### The band gap of crystals that contain germanium: a search for a target value

The task is to find, among 11 crystals that contain germanium, a crystal with a band gap of 1.92 eV, give or take 0.10 eV. Calculations with r2SCAN, carried out in VASP 6.6.1, are made for one candidate after another.

Before the search begins, it helps to recall the mean nearest-neighbour distance of each candidate, which earlier calculations have already provided. These values are given in the following table.

```json
[
  {"candidate": "Ge2SnTe2Se (P3m1)", "mean nearest-neighbour distance (Å)": 2.8209},
  {"candidate": "Ge3SnO8 (P2/m)", "mean nearest-neighbour distance (Å)": 1.9051},
  {"candidate": "Si3Ge4Pb (Cm)", "mean nearest-neighbour distance (Å)": 2.4352},
  {"candidate": "CoPtSiGe (P2_1)", "mean nearest-neighbour distance (Å)": 2.3833},
  {"candidate": "Ba3Ge2Pb7 (C2/m)", "mean nearest-neighbour distance (Å)": 3.2031},
  {"candidate": "RuGeO4 (Cmmm)", "mean nearest-neighbour distance (Å)": 1.9120},
  {"candidate": "Li2AuGe (F-43m)", "mean nearest-neighbour distance (Å)": 2.6726},
  {"candidate": "Na3AgGe2S6 (P1)", "mean nearest-neighbour distance (Å)": 2.3608},
  {"candidate": "Mg2SiGeO6 (C2/m)", "mean nearest-neighbour distance (Å)": 1.8713},
  {"candidate": "Si2GeSn3O12 (P2)", "mean nearest-neighbour distance (Å)": 1.7246},
  {"candidate": "IrGeP (Pmn2_1)", "mean nearest-neighbour distance (Å)": 2.3595}
]
```

Earlier results for crystals that contain germanium show that those with a larger mean nearest-neighbour distance mostly have a smaller band gap. This trend guides the choice of which candidate to try next.

The search begins with Li2AuGe, which yields 0.00 eV. Because the last value is too low, the next candidate should have a smaller mean nearest-neighbour distance. RuGeO4, at 1.9120 Å, is chosen and yields 0.00 eV. That result is too low, so a crystal with a smaller mean nearest-neighbour distance comes next: Si2GeSn3O12, whose mean nearest-neighbour distance is 1.7246 Å. It gives 3.15 eV. A linear estimate from the last two results places the target at a mean nearest-neighbour distance of roughly 1.7978 Å. Among those left, Mg2SiGeO6, with 1.8713 Å, is nearest, and its result is 4.52 eV. The calculation for Mg2SiGeO6 goes against the rule of thumb, since the result moved away from the target. Other factors besides the mean nearest-neighbour distance matter, but we continue the search. Being above the target, the result points toward a larger mean nearest-neighbour distance, so we calculate Ge3SnO8 (1.9051 Å) and find 2.01 eV. With that, the search is over, since this crystal matches the target within the tolerance after five runs.